The target is a transverse speed of sound of 3.79 km/s, within 0.09 km/s, and the candidates are 13 crystals that contain carbon. Calculations with PET-OMat-S in UPET 0.3.1 are run for one of them at a time. The table below lists the known mean atomic mass of each candidate.

| candidate | mean atomic mass (u) |
|---|---|
| Hf3C2N (I4/mmm) | 95.58 |
| ErScC4 (Pmmm) | 43.38 |
| TiC (zinc blende) | 29.94 |
| Ta4CN (P2_1/m) | 124.97 |
| Hf2MoCN2 (Imm2) | 82.16 |
| GaFe3C (Pm-3m) | 49.85 |
| Si7PbC8 (P3m1) | 31.24 |
| ZrHf2CN2 (Pm) | 81.37 |
| TaNbC2 (C2) | 74.47 |
| TaVCN (P-6) | 64.48 |
| Si3Ge2SnC2 (Cmm2) | 46.53 |
| GeSnPbC (Pmm2) | 102.64 |
| Hf4PtSnC4 (P3m1) | 107.58 |

Earlier results for crystals that contain carbon show that those with a higher mean atomic mass mostly have a lower transverse speed of sound, and this guides the choice. The search begins with Si7PbC8, whose transverse speed of sound turns out to be 5.65 km/s. Too high. The next candidate, Hf2MoCN2, has a higher mean atomic mass of 82.16 u and gives 3.41 km/s. The straight line through the two most recent results meets the target at a mean atomic mass near 73.52 u. So TaNbC2 is next, at 74.47 u, and it gives 3.52 km/s. If we draw a straight line through the last two results, the target falls at a mean atomic mass of roughly 55.59 u. The closest candidate left is GaFe3C, at 49.85 u, which yields 3.84 km/s. With this crystal the target of 3.79 km/s is met, and the search ends after four runs.